Here the pressure is varied until the calculated isotopically pure lattice thermal conductivity at 300 K of C (diamond) lies within 30.0 W/(m K) of 3363.3 W/(m K). All runs use PET-OMat-S in UPET. Runs are possible only at the following settings: 0, 4, 8, 12 and 16 GPa.

At 12 GPa, the starting point, the result is 3449.1 W/(m K). As the result is too high and the direction of change is not yet known, the workflow tries 8 GPa next and obtains 3316.1 W/(m K). The settings 8 GPa and 12 GPa are neighbours among those available, and the target of 3363.3 W/(m K) lies between their results, yet neither result falls within the tolerance. The closest is 8 GPa, with 3316.1 W/(m K). A straight line between the two results reaches the target at about 9.4 GPa.